The Debye temperature across crystals that contain aluminium: looking for a given value

This section searches 13 crystals that contain aluminium for one with a Debye temperature of 841 K. A deviation of 10 K is allowed. Each candidate is calculated separately with PET-OMat-S in UPET.

We begin with known values. The following table gives the volume per atom of each candidate from earlier calculations.

| candidate | structure | volume per atom (Å³) |
|---|---|---|
| Nb3Al3Ru2 | Pmm2 | 15.882 |
| AlPbAsSe | P4/mmm | 24.529 |
| TiAl6W | C2/m | 15.406 |
| Al4CoPt3 | R3 | 14.211 |
| Al4GaSb2As3 | R3m | 26.088 |
| ZrTiAl6 | I4mm | 16.625 |
| AlNiCu | Imm2 | 12.069 |
| Al3GaB2As6 | Cm | 20.094 |
| Al4Sb3As | P3m1 | 28.508 |
| AlGaBP3 | P3m1 | 17.729 |
| Al2Ga2SbAs2P | P2 | 24.457 |
| Al3CoNiCu | P4mm | 12.284 |
| Al2GaB2N5 | R3m | 9.010 |

The choice of candidate follows earlier results. For crystals that contain aluminium, the Debye temperature mostly falls as the volume per atom rises.

The first candidate is Al3CoNiCu. Its Debye temperature comes out as 496 K. The value lies below the target. A crystal with a smaller volume per atom is therefore next. This is Al2GaB2N5, at 9.010 Å³. The result is 840 K. The target of 841 K is met within the tolerance. The search over crystals took two runs.